At which pressure does the lattice parameter c of GeTeO4 (Cmmm) reach 3.138 Å, within 0.004 Å? We answer this with PBE calculations in CP2K. The setting can take the values 0, 5, 10, 15 and 20 GPa, and runs at intermediate settings are not possible.

The search begins at 0 GPa, which gives 3.183 Å. So far the result is too high. It is known that pressure usually shortens the lattice parameters. This points to 10 GPa as the next setting, which yields 3.138 Å. With this, the target is met and the search is complete.